**Finding the biaxial strain in the (100) plane that gives TiTaN (P4/nmm) a target mean nearest-neighbour distance**

For TiTaN (P4/nmm), I searched for the biaxial strain in the (100) plane that brings the mean nearest-neighbour distance to 2.211 Å ± 0.001 Å. All runs used r2SCAN in the unnamed plane-wave code. Only the settings -1, -0.5, 0, +0.5 and +1 % are open to me for calculations.

I started at 0 % and obtained 2.214 Å. So far the result is too high. It is known that stretching a crystal usually moves its atoms apart. On that basis I continued with -0.5 %, which gave 2.211 Å. The result lies within the tolerance of the target, so no further runs are needed.